We look for the pressure at which Pt3Sn (Cu3Au type) has a density of 18.09 g/cm³. A deviation of up to 0.03 g/cm³ is accepted. Each run is an r2SCAN calculation with the unnamed plane-wave code. Runs can be done at 0, 2, 4 and 8 GPa and nowhere else. Any answer has to come from one of these settings.

Starting point: 0 GPa. This gives 17.92 g/cm³. The last result is too low. The relevant physics is that pressure raises the density. 4 GPa lies on the side this suggests. Its result is 18.23 g/cm³. A linear estimate from the last two points puts the target near 2.2 GPa. We run 2 GPa, the closest setting. It gives 18.08 g/cm³. This value is close enough to the target of 18.09 g/cm³. The search took three runs.